A search of crystals that contain oxygen by mean nearest-neighbour distance

Which of 17 crystals that contain oxygen has a mean nearest-neighbour distance of 2.134 Å, within 0.020 Å? To find out, I calculated the mean nearest-neighbour distance for one candidate at a time. I used PBE+D3(BJ) in SIESTA.

The table below shows the known mean atomic mass of each candidate.

\begin{tabular}{lrr}
\hline
candidate & structure & mean atomic mass (u) \\
\hline
SrSiGePbO6 & Pmmm & 49.2 \\
CdSnO3 & R-3 & 55.8 \\
MgZnO2 & Pmn2\_1 & 30.4 \\
Cs3RbAs4O8 & Pm & 57.0 \\
LaLuO3 & P3m1 & 72.4 \\
Cd2SO & P-4m2 & 68.2 \\
K3Ba2NaSn2O8 & P1 & 48.8 \\
BaBiBrO2 & I4mm & 91.6 \\
AlInCu2O4 & P-3m1 & 41.6 \\
AlGaO3 & Cm & 28.9 \\
KBaNaSnO4 & P-1 & 47.8 \\
Ba2SrSn3O9 & P-3m1 & 57.5 \\
RbAgO & I4/mmm & 69.8 \\
MgZnO2 & I-42d & 30.4 \\
Mg2SiH2O5 & Imm2 & 15.9 \\
KBa2Na3Sn2O8 & P1 & 46.8 \\
ZnO & P4\_2/mnm & 40.7 \\
\hline
\end{tabular}

Earlier results for crystals that contain oxygen show a trend. Those with a higher mean atomic mass mostly have a larger mean nearest-neighbour distance. We use this to guide the choice.

I started with Ba2SrSn3O9. The calculation gives 2.247 Å. Since the value is too high, the search moves to a lower mean atomic mass. The next candidate is SrSiGePbO6, with 49.2 u. It gives 2.020 Å. A straight line through the last two results puts the target at a mean atomic mass of about 53.4 u. Of the remaining candidates, CdSnO3 comes nearest, with 55.8 u. It gives 2.121 Å. The target of 2.134 Å is met within the tolerance. The search over crystals took three runs.